The volume per atom of CdPtH6 (R-3) and the pressure needed to reach a given value

Using PBEsol in GPAW, we search for the pressure at which the volume per atom of CdPtH6 (R-3) equals 7.84 Å³ to within 0.05 Å³. We should keep in mind that runs are possible only at 0, 1.5, 3 and 6 GPa.

We begin at 0 GPa, where the calculation yields 8.90 Å³. So far the result is too high. Physics tells us that pressure lowers the volume per atom, and following that hint we move to 1.5 GPa, where the value comes out at 8.55 Å³. That step moved the right way yet fell short, so the next run is at 3 GPa, further along, and it yields 8.27 Å³. By a linear estimate from the last two runs, the target should lie at about 5.3 GPa. The run at 6 GPa, the nearest setting available, gives 7.86 Å³. That falls within the tolerance, so no further runs are needed, and the search is complete after four runs.

The table below collects all of the runs just described, listed in the order in which they were carried out.

| pressure (GPa) | volume per atom (Å³) |
|---|---|
| 0 | 8.90 |
| 1.5 | 8.55 |
| 3 | 8.27 |
| 6 | 7.86 |